Goal: the share of Se replaced by Te that brings the bulk modulus of ZnBe3Se3S (R3m) to 71.4 GPa, within 1.0 GPa. Each run is a calculation with MACE-MPA-0+D3(BJ) in MACE 0.3.16. The setup allows runs at 0, 33.3, 66.7 and 100 %, with no settings in between or beyond these.

The run at 33.3 % comes out at 81.1 GPa.

This is above the target. To see how the value responds, I run at 66.7 % as well and get 72.0 GPa. The result is within the tolerance, so no further runs are needed. The search took two runs in total.